**Selecting among crystals that contain zirconium by maximum zone-centre phonon frequency without LO shift**

This section identifies which of 11 crystals that contain zirconium reaches a maximum zone-centre phonon frequency without LO shift of 678 cm⁻¹ to within 20 cm⁻¹. Each candidate is calculated in turn with r2SCAN in the unnamed code. Earlier calculations give the mean nearest-neighbour distance for every candidate, as listed in the following table.

```
candidate          mean nearest-neighbour distance (Å)
ZrHfO4 (P4/mmm)                                  2.194
ZrNbC2 (R-3m)                                    2.277
ZrTiSi2 (Pmn2_1)                                 2.534
Zr2HfCN2 (P-3m1)                                 2.271
ZrCo (CsCl type)                                 2.779
ZrHfCO (P4/mmm)                                  2.293
Sr2ZrHfO6 (I4/m)                                 2.185
Ca2ZrTiO6 (I4/m)                                 2.063
ZrGePb2O6 (Amm2)                                 1.975
ZrVO4 (Pc)                                       1.893
BaSrZr2O6 (Fm-3m)                                2.262
```

Among crystals that contain zirconium, a larger mean nearest-neighbour distance mostly goes with a lower maximum zone-centre phonon frequency without LO shift, according to earlier results. The search uses this trend.

For ZrCo, the first candidate, the maximum zone-centre phonon frequency without LO shift comes out as 194 cm⁻¹. To raise the result, we select Sr2ZrHfO6, with a smaller mean nearest-neighbour distance of 2.185 Å. Its value is 819 cm⁻¹. A straight line through the two most recent results meets the target at a mean nearest-neighbour distance near 2.319 Å. The nearest remaining candidate, ZrHfCO with 2.293 Å, gives 537 cm⁻¹. The linear estimate from the last two results places the target near a mean nearest-neighbour distance of 2.239 Å. The closest remaining candidate is BaSrZr2O6, at 2.262 Å, which yields 828 cm⁻¹. This is above the target, so a crystal with a larger mean nearest-neighbour distance is next: ZrNbC2, with 2.277 Å. It gives 682 cm⁻¹. With a result matching 678 cm⁻¹, this crystal is the one sought, identified after five runs.